I wanted to find the share of Ta replaced by W at which Ta (bcc) had a lattice parameter a of 3.302 Å, to within 0.007 Å, and ran EAM calculations in LAMMPS to find it. I was limited to runs at 0, 25, 50, 75 and 100 %, so no intermediate settings were tried.

At 100 %, the first result was 3.165 Å.

The result from the first run, made at an end setting, was too low. Because no setting existed past that end, the search could only continue in one direction, and 75 % gave 3.193 Å.

The last step had gone the right way but not far enough, so the next run was at 25 %, further on. It gave 3.261 Å.

That moved in the right direction but fell short, so I went further, to 0 %, which gave 3.303 Å.

With that run inside the tolerance, the search was complete after four runs.

If one interpolates between the runs, 3.302 Å exactly would fall at about 0.6 %.